At which biaxial strain in the (110) plane does the volume per atom of Ca2SiO4 (I4/mmm) reach 10.780 Å³, within 0.030 Å³? PBEsol calculations in Quantum ESPRESSO answer this. The set of possible settings consists of -1, 0, +1 and +2 % and nothing in between.

The search begins at 0 %, which gives 10.525 Å³. We know that stretching a crystal usually gives it more volume. With the current value too low, this points to +2 %, which yields 10.854 Å³.

The runs at 0 % and +2 % bracket the target. We try +1 % in between and obtain 10.687 Å³. Neither +1 % nor +2 % gives a result within the tolerance, although the target 10.780 Å³ lies between them and no setting exists in between. The best available choice is +2 %, with 10.854 Å³. A linear estimate puts the target near +1.6 %.